**Finding the biaxial strain in the (10-10) plane that gives TiS (NiAs type) a chosen volume per atom**

Calculations in the unnamed code with PBEsol are used here. They should find the biaxial strain in the (10-10) plane at which TiS (NiAs type) reaches a volume per atom of 14.018 Å³, within 0.020 Å³. Only a limited set of settings is available. It consists of -2.4, -1.6, -0.8 and 0 %.

The search begins at -2.4 %, with a result of 13.909 Å³. Here the result is too low. It is known that stretching a crystal usually gives it more volume. Following this, we try -0.8 %. It yields 14.148 Å³. Draw a straight line through the last two results. It hits the target at about -1.67 %. We run the nearest setting, -1.6 %, and get 14.028 Å³. This is within the tolerance. The search ends.